For MnBi2Te4 (single layer), the ionisation energy depends on the biaxial strain in its plane. The aim is to find the setting that gives 4.39 eV within a tolerance of 0.01 eV, and PBEsol calculations in GPAW with local orbitals are used for this. Only a limited set of settings is available for the calculations, namely -0.8, 0, +0.8 and +1.6 %.

At 0 %, the calculation yields 4.47 eV. A value above the target is obtained, and a second point is needed to see the trend. At +0.8 %, the result is 4.54 eV.

From a linear estimate based on the last two results, the target should be reached near -0.91 %. The run is therefore made at -0.8 %, the closest setting available, and 4.40 eV is obtained. The result agrees with the target within the tolerance, so the search is stopped after three runs.